The search runs over 10 crystals of three elements. The target mean nearest-neighbour distance is 2.4409 Å, within 0.0300 Å. One candidate at a time gets a PBEsol calculation in GPAW. For each candidate, the mean atomic mass is already known. Here it is:

```
candidate	mean atomic mass (u)
Ti3MoSi4 (Pm)	44
LaCeCu4 (F-43m)	89
Ti2CuPd (Pmm2)	66
SiGe5C2 (P3m1)	52
Ru6GeSn (R-3m)	100
YNiPb3 (Cmmm)	154
Pb2TeSe (P4mm)	155
MnIrS4 (P2_1/c)	63
HfTa3C4 (Pmmm)	96
Sn3Se2S (Immm)	91
```

For crystals of three elements, a higher mean atomic mass mostly goes with a larger mean nearest-neighbour distance. That is what earlier results show. So it guides which candidate we pick.

1. The search begins with Pb2TeSe. Its mean nearest-neighbour distance is 3.0151 Å.
2. That is too high. So we want a crystal whose mean atomic mass is lower. We take LaCeCu4, with a mean atomic mass of 89 u. It gives 2.7721 Å.
3. The value is above the target. Next comes a crystal with a lower mean atomic mass: Ti3MoSi4, at 44 u. Its result is 2.4590 Å.

This meets 2.4409 Å within the tolerance. So the search has found its crystal.